This example searches among 11 crystals of space group I4/mmm. The goal is a maximum zone-centre phonon frequency without LO shift of 176.42 cm⁻¹, within 20.00 cm⁻¹. Each run calculates one candidate with SevenNet-l3i5 in SevenNet. The mean atomic mass of each candidate is already known. It is listed below.

| candidate | mean atomic mass (u) |
|---|---|
| CoIrRu2 | 113.32 |
| PtRhIr2 | 170.61 |
| Hf2Au | 184.65 |
| Ti3C2N | 30.27 |
| Zr2Pb3O7 | 76.34 |
| Hf2Pb3O7 | 90.88 |
| Ba5Se4O | 101.85 |
| Ca2In2O5 | 43.31 |
| Ag3W | 126.86 |
| Co2NiAg | 71.11 |
| Ce2CuO4 | 58.25 |

What do earlier results tell us? For crystals of space group I4/mmm, the maximum zone-centre phonon frequency without LO shift is mostly lower when the mean atomic mass is higher. We pick candidates with this in mind.

First we calculate Ca2In2O5. This gives 858.37 cm⁻¹.

This is too high. So we pick a crystal with a higher mean atomic mass: Hf2Au, with 184.65 u. It gives 146.90 cm⁻¹.

By a linear estimate, the target needs a mean atomic mass of about 178.79 u. The nearest crystal left is PtRhIr2, with 170.61 u. Its value is 154.98 cm⁻¹.

A linear estimate from the last two results gives a mean atomic mass of about 133.36 u. Among the crystals left, Ag3W is nearest, at 126.86 u. There we get 174.78 cm⁻¹.

The search ends here, since this crystal is the one we looked for.